Question: which of 9 point defects in crystals that contain tantalum has a defect formation energy of 8.5 eV, within 0.3 eV? We calculate the defect formation energy with r2SCAN in the unnamed plane-wave code, one candidate at a time. The table lists the maximum shift of a host atom of every candidate, taken from earlier calculations.

| candidate | crystal structure | defect | max. shift of a host atom (Å) |
|---|---|---|---|
| TaSi2C3 | P3m1 | Ta vacancy (site 1 of 2), cell of 47 atoms | 0.219 |
| ZrTa3C4 | P2_1/m | Ta vacancy (site 2 of 3), cell of 31 atoms | 0.123 |
| Ta2W2CN3 | Cmm2 | W-on-Ta antisite, cell of 32 atoms | 0.021 |
| ScZrTaO6 | P4_2nm | Ta vacancy, cell of 35 atoms | 0.842 |
| TaSn2 | I4/mcm | Ta vacancy, cell of 23 atoms | 0.084 |
| TiTaC | Imma | Ta interstitial, cell of 25 atoms | 0.697 |
| TaNbW2 | P2/m | Nb vacancy, cell of 31 atoms | 0.118 |
| TiTaNb2C4 | P2/m | Ta vacancy, cell of 31 atoms | 0.094 |
| TiTa2NbC4 | R3m | Nb-on-Ta antisite (site 2 of 2), cell of 32 atoms | 0.014 |

Earlier results for point defects in crystals that contain tantalum show that those with a larger maximum shift of a host atom mostly have a higher defect formation energy. That guides the choice here.

The first run, for the Ta vacancy in ScZrTaO6, gives 18.9 eV.

Since that is too high, we pick a crystal with a smaller maximum shift of a host atom, namely the Ta vacancy in TaSi2C3 at 0.219 Å. It gives 3.8 eV.

Since that is too low, we pick a crystal with a larger maximum shift of a host atom, namely the Ta interstitial in TiTaC at 0.697 Å. It gives 8.4 eV.

The Ta interstitial in TiTaC: 8.4 eV, on target. In total, three runs.